# Uniaxial stress of WSeS (P3m1) as a function of strain along [11-20] under uniaxial stress

Calculations with PBE+D3(BJ) in VASP are used to find the strain along [11-20] under uniaxial stress at which the uniaxial stress of WSeS (P3m1) comes to 3.03 GPa, allowing a deviation of 0.30 GPa. The available settings are restricted to -1.5, -0.75, +0.75 and +1.5 %, and no intermediate values can be computed.

At +0.75 %, the starting point, the result is 1.65 GPa. The next run uses +1.5 % and gives 3.12 GPa. This setting was chosen because the value so far was too low, and more stretching needs more tensile stress.

It agrees with the target of 3.03 GPa within the tolerance, which concludes the search. Interpolated between the runs, the exact target of 3.03 GPa lies at approximately +1.454 %.